**Screening crystals of space group Pnnm by maximum zone-centre phonon frequency without LO shift**

The search asks which of 10 crystals of space group Pnnm has a maximum zone-centre phonon frequency without LO shift of 269 cm⁻¹, within 10 cm⁻¹. The maximum zone-centre phonon frequency without LO shift is calculated with PET-OMAD-S in UPET 0.3.1, one candidate at a time.

Values of the volume per atom for all candidates, taken from earlier calculations, appear in the following table.

```
candidate  volume per atom (Å³)
MgCl2                     21.39
FeAs2                     14.77
LiAgS2                    17.54
FeTe2                     20.61
PtGe2                     17.42
RuSe2                     17.92
CaBr2                     31.94
SiC                       10.78
CaCl2                     27.66
FeP2                      12.30
```

Earlier results for crystals of space group Pnnm show that those with a larger volume per atom mostly have a lower maximum zone-centre phonon frequency without LO shift, and this guided the choice of candidates.

The search begins with LiAgS2, and the calculation gives 326 cm⁻¹.

Since the value lies above the target, the search moves to a larger volume per atom and takes RuSe2 (17.92 Å³), which yields 275 cm⁻¹.

The search ends with RuSe2, whose value of 275 cm⁻¹ meets the target after two runs in total.